Goal: among 11 films that contain silicon, find one with an electron affinity of 4.1 eV within 0.1 eV. The electron affinity is computed with r2SCAN+D3(BJ)-ATM in the unnamed code for one candidate after another.

Earlier calculations give the band gap for each candidate, as follows.

| candidate | crystal structure | film | band gap (eV) |
|---|---|---|---|
| Al2SiGeO7(010) | Cm | 7.8 Å | 3.667 |
| ThSiO4(110) | I4_1/amd | 5.0 Å | 4.374 |
| SiO2(001) | P4_2/mnm | 4.0 Å | 2.870 |
| SiGeN2O(001) | P2_1 | 4.8 Å | 2.912 |
| SiGeO4(100) | Cmmm | 9.2 Å | 3.447 |
| SiGe4Sn(11-20) | P3m1 | 8.3 Å, H-capped | 1.326 |
| Zr5Si5Se4O16(001) | – | 13 Å, Se at the surface | 0.698 |
| ZrSiO4(001) | – | 13 Å, O at the surface | 4.580 |
| Si2GeSnC2(11-20) | P3m1 | 3.5 Å | 0.804 |
| HfSiO4(110) | I4_1/amd | 9.3 Å | 5.080 |
| Zr5Si5S4O16(001) | – | 13 Å, S at the surface | 1.680 |

Earlier results for films that contain silicon show that those with a larger band gap mostly have a smaller electron affinity. This relation guides the choice among the candidates.

First run: SiGe4Sn(11-20), giving 3.3 eV.

Below the target, so next comes Zr5Si5Se4O16(001), whose band gap is smaller at 0.698 eV. It gives 4.3 eV.

Linear estimate from the last two results: a band gap of about 0.824 eV. Nearest remaining candidate: Si2GeSnC2(11-20), with 0.804 eV. Result: 4.1 eV.

That is within tolerance of the target, so this is the crystal the search was for.